The target is a product of resistivity and mean free path of 5.83 ×10⁻¹⁶ Ω m² for Re (hcp), with a tolerance of 0.01 ×10⁻¹⁶ Ω m². We vary the pressure and compute each setting with optB88-vdW in VASP. We restrict the calculations to the settings 0, 2.5, 5 and 7.5 GPa, since the setup admits no others.

At 0 GPa, the first calculation yields 5.86 ×10⁻¹⁶ Ω m². An extreme setting opens the search, and its result exceeds the target. The remaining candidates therefore all lie on one side. The protocol now runs 5 GPa and records 5.77 ×10⁻¹⁶ Ω m².

The last two runs define a line that meets the target at roughly 1.7 GPa. We take the nearest setting, 2.5 GPa, and get 5.84 ×10⁻¹⁶ Ω m². The value falls within the tolerance. We stop the search.